# Which pressure gives CoNi3Si3Ge (Pm) the density we want

Goal: find the pressure at which the density of CoNi3Si3Ge (Pm) is 6.652 g/cm³, give or take 0.010 g/cm³. The calculations are done with MACE-MPA-0 in MACE 0.3.16. The available settings are 0, 1.5, 3 and 6 GPa, and no others can be run.

Our first run is at 0 GPa, with a result of 6.595 g/cm³.
Running 1.5 GPa next gives 6.655 g/cm³. The choice of side comes from the fact that pressure raises the density, and the value before it was too low.
The target of 6.652 g/cm³ is met within the tolerance, and the search ends here.
Interpolating between the runs, we would expect exactly 6.652 g/cm³ at about 1.42 GPa.